# A search among crystals that contain gallium for a chosen formation energy

The search covered 12 crystals that contain gallium, and the aim was a formation energy of -2.6960 eV/atom, within 0.0900 eV/atom. The formation energy was obtained for each candidate in turn with r2SCAN+D4 in the unnamed code. The table below lists the mean nearest-neighbour distance of the candidates, taken from earlier calculations.

| candidate | structure | mean nearest-neighbour distance (Å) |
|---|---|---|
| Zn2GaAgS4 | I-42m | 2.3199 |
| Ga2AgAsSe2 | I-4m2 | 2.4679 |
| GaInCu2O4 | P-6m2 | 1.8976 |
| Al2GaInO6 | R3 | 1.9123 |
| Ga5As2P3 | R3m | 2.3681 |
| GaInSe2 | P6_3mc | 2.5556 |
| Al2Ga2SiO8 | C2/m | 1.7679 |
| Ga2In5P7 | R3m | 2.4672 |
| GaAuS2 | I-42d | 2.3391 |
| GaN | WC type | 2.1437 |
| Zn2AlGa2InO8 | C2/m | 1.9614 |
| Ga2PN | P3m1 | 2.0599 |

Earlier results for crystals that contain gallium had shown that those with a larger mean nearest-neighbour distance mostly had a higher formation energy, and this guided the choice.

For Ga2In5P7, the first candidate, the formation energy was -0.3783 eV/atom. The value lay above the target. The next candidate therefore had a smaller mean nearest-neighbour distance: GaInCu2O4, with 1.8976 Å, which gave -1.3904 eV/atom. Too high a value led to Al2Ga2SiO8, whose mean nearest-neighbour distance of 1.7679 Å was smaller. The calculation gave -2.7469 eV/atom. With this, the crystal in question had been found, and the search concluded.